At which thickness of a film with (010) faces does MgAl5 (C2/m) have a work function of 4.064 eV? We accept a deviation of 0.010 eV. The calculations use PBEsol in CP2K 2026.2. Pick the setting from this list: 4.4, 5.8, 7.3 and 8.8 Å. Other values cannot be run.

First we calculate at 7.3 Å. This gives 3.862 eV. Too low. With only one run, the direction is unknown. So we try 8.8 Å next and get 3.654 eV. The step made things worse. We switch to 5.8 Å, on the other side. This gives 4.034 eV. We keep going in the same direction. At 4.4 Å we get 4.067 eV. This is close enough to 4.064 eV. We stop after four runs.

The following table gives each run from the steps above, in the order they were made.

| thickness (Å) | work function (eV) |
|---|---|
| 7.3 | 3.862 |
| 8.8 | 3.654 |
| 5.8 | 4.034 |
| 4.4 | 4.067 |